Screening crystals of three elements by effective hole mass

The question is which of 9 crystals of three elements has an effective hole mass of 0.775 mₑ, to within 0.100 mₑ. The effective hole mass is calculated for one candidate at a time with VASP 6.6.1 at the LDA level. The calculations start from structures that had been relaxed with PBE. For each candidate the band gap has been computed before, and the results are set out here.

\begin{tabular}{lr}
\hline
candidate & band gap (eV) \\
\hline
ZnCd4S5 (Imm2) & 0.887 \\
Si7Ge8Sn (Cm) & 0.303 \\
TiSi2O6 (C222) & 4.065 \\
SrHfO3 (P4/mbm) & 3.493 \\
ScInN2 (R-3m) & 0.897 \\
MgBe3O4 (P3m1) & 4.581 \\
SnSiO4 (P6\_3) & 2.817 \\
MgWO4 (I4\_1/amd) & 4.403 \\
AlGaO3 (R-3) & 3.700 \\
\hline
\end{tabular}

Among crystals of three elements, a larger band gap has generally gone together with a larger effective hole mass in earlier results. The search makes use of this. For Si7Ge8Sn, the first crystal calculated, the effective hole mass is 0.103 mₑ. The next candidate, ScInN2, has a larger band gap, namely 0.897 eV, since the last result was too low. Its value is 0.413 mₑ. Being too low, the result points towards a larger band gap. The choice falls on SnSiO4 (2.817 eV), which gives 2.985 mₑ. With three runs completed, the search has to be left unresolved. Its guiding rule and the results to date would place the band gap of the wanted crystal between 0.897 eV and 2.817 eV, a window that none of the candidates not yet tried occupies. The nearest approach was ScInN2's 0.413 mₑ.